For 12 crystals of space group P3m1, the elastic constant C11 is calculated with PBEsol in the unnamed plane-wave code, candidate by candidate, until one reaches 156 GPa within 10 GPa.

The table below collects the volume per atom of all candidates, as obtained in earlier calculations.

```
candidate   volume per atom (Å³)
Al2CuAu                     15.1
Ga4SbAs2P                   23.4
Mg2CdHgTe4                  33.9
MgHfN2                      12.3
Al5GaAs3N3                  15.9
Zn3Te2Se                    26.0
ZrHf2CN2                    11.9
Ga3SbAs2                    24.6
AlGaSbAs                    25.7
Zn2Cd2TeS3                  23.9
GaB2SbAs2                   17.9
Si3Ge                       20.6
```

Earlier results for crystals of space group P3m1 show that those with a larger volume per atom mostly have a lower elastic constant C11. The search uses this to choose the next candidate.

The search starts with AlGaSbAs, which gives 106 GPa. Since the value is below the target, a crystal with a smaller volume per atom is chosen next. This is Ga4SbAs2P, at 23.4 Å³, and it gives 119 GPa. A straight line through the last two results puts the target at a volume per atom of about 16.9 Å³. Of the remaining candidates, Al5GaAs3N3 comes nearest, at 15.9 Å³, and gives 156 GPa. The result is close enough to the target, and the search stops at this crystal.